I looked for the biaxial strain in the (001) plane at which the mean nearest-neighbour distance of CdTe (zinc blende) comes to 2.8162 Å, within 0.0020 Å, using Stillinger-Weber in LAMMPS 22 Jul 2025. The available settings for runs are -2.4, -1.2, 0, +1.2 and +2.4 %, and no others.

Run one, at 0 %: 2.8051 Å. The value so far is too low. Since stretching a crystal usually moves its atoms apart, the next run was +1.2 %, which gave 2.8163 Å.

The result is within the tolerance. The search is finished after two runs. Exactly 2.8162 Å would correspond to about +1.19 %, by interpolation between the runs.